## Memo: electron affinity requirement and candidate selection among sheets that contain nitrogen

Target: an electron affinity of 2.5 eV, within 0.1 eV, among 8 sheets that contain nitrogen. Each candidate is calculated in turn with HSE06@PBE in GPAW. Before these calculations, all structures were relaxed using PBEsol.

For each candidate, the band gap is already known from earlier calculations:

```
candidate  band gap (eV)
AlN                4.084
Ga3P2N             2.166
B3PN2              2.964
Al3P2N             2.712
B3P2N              1.515
ZrIN               1.710
Al3BN4             4.152
AlBN2              4.604
```

Among sheets that contain nitrogen, a larger band gap has mostly gone with a smaller electron affinity in earlier results, and the search uses this as a guide.

The first candidate is Ga3P2N, and its electron affinity comes out as 3.2 eV.

Next, B3PN2, picked for its larger band gap of 2.964 eV because the last value was too high. It returns 2.1 eV.

Linear estimate from the last two results: a band gap of about 2.674 eV. The closest candidate left is Al3P2N, at 2.712 eV, which yields 2.5 eV.

The crystal meets the requirement, so no further candidates are checked. Total: three runs.